## A screen of crystals that contain oxygen for a given maximum zone-centre phonon frequency without LO shift

Which of 12 crystals that contain oxygen has a maximum zone-centre phonon frequency without LO shift of 347 cm⁻¹, within 30 cm⁻¹? We calculate the maximum zone-centre phonon frequency without LO shift for one candidate at a time, with PBEsol in the unnamed code. The mean atomic mass is already known for every candidate. The table lists it.

| candidate | structure | mean atomic mass (u) |
|---|---|---|
| Mg2Pt3O8 | P6_3mc | 59 |
| SrHfTi2O6 | P4/mmm | 46 |
| RbYSeO | Pmm2 | 67 |
| GeO2 | P4_2/mnm | 35 |
| SiO2 | C222_1 | 20 |
| Cd3HgO4 | Pm-3m | 75 |
| Ga2O3 | C2/m | 37 |
| Y2TaN3O | Immm | 60 |
| ZrTi2Pb3O9 | Pm | 64 |
| Sr2HfTiO6 | I4/m | 50 |
| CsCuH2O2 | C2 | 38 |
| CaGaO | P4/nmm | 42 |

Earlier results for crystals that contain oxygen show a pattern. Those with a higher mean atomic mass mostly have a lower maximum zone-centre phonon frequency without LO shift. We use this to choose the next candidate.

1. We begin with Mg2Pt3O8 and obtain 659 cm⁻¹.
2. This is too high. So we pick a crystal with a higher mean atomic mass: ZrTi2Pb3O9, with 64 u. It gives 809 cm⁻¹.
3. Against the rule of thumb, ZrTi2Pb3O9 takes us away from the target. The mean atomic mass is not the only factor. The search continues. Since the result is above the target, a crystal with a higher mean atomic mass is chosen next. This is Cd3HgO4, whose mean atomic mass is 75 u, and it gives 362 cm⁻¹.

This crystal meets the target of 347 cm⁻¹. The search ends after three runs.